### Searching crystals of four elements for a wanted maximum zone-centre phonon frequency without LO shift

Let's search 11 crystals of four elements for one whose maximum zone-centre phonon frequency without LO shift comes to 345 cm⁻¹, within 20 cm⁻¹, calculating one candidate at a time with PBEsol+U in VASP.

We can write down the mean nearest-neighbour distance for each candidate, since earlier calculations already give it:

```
candidate  structure  mean nearest-neighbour distance (Å)
ZnAlPSe          R3m                                2.358
ZnAlSbSe         R3m                                2.505
LiCrAsBr        P3m1                                2.620
Ba2TiPbO6      Fm-3m                                2.193
MgMnTeSe        Pmm2                                2.626
SrZnCdAs2       P3m1                                2.723
LiCrAsCl        P3m1                                2.582
LiCrAsI         P3m1                                2.686
HfSi2GeO8       Immm                                1.829
MgZnTeSe        Pmm2                                2.538
ZnAlSeN          R3m                                2.061
```

Going by earlier results for crystals of four elements, those whose mean nearest-neighbour distance is larger mostly have a maximum zone-centre phonon frequency without LO shift that is lower. That steers the next pick.

First up is ZnAlPSe, at 436 cm⁻¹. That is too high, so a crystal with a larger mean nearest-neighbour distance comes next: ZnAlSbSe, with a mean nearest-neighbour distance of 2.505 Å. It gives 346 cm⁻¹. Here we have it: this crystal is the one we wanted.